### Which pressure gives TiCrCN (Cm) the right density

At which pressure does TiCrCN (Cm) reach a density of 5.916 g/cm³, within 0.005 g/cm³? We answer that by running PBEsol calculations in VASP. We can only run it at 0, 1.5, 3 and 4.5 GPa, so those are the settings to pick from.

Starting at 3 GPa, we get 5.886 g/cm³.

So far the result is too low. The physics helps here: pressure raises the density. Following that, we pick 4.5 GPa, which comes out at 5.915 g/cm³. That's within the tolerance of the target, so we can stop here.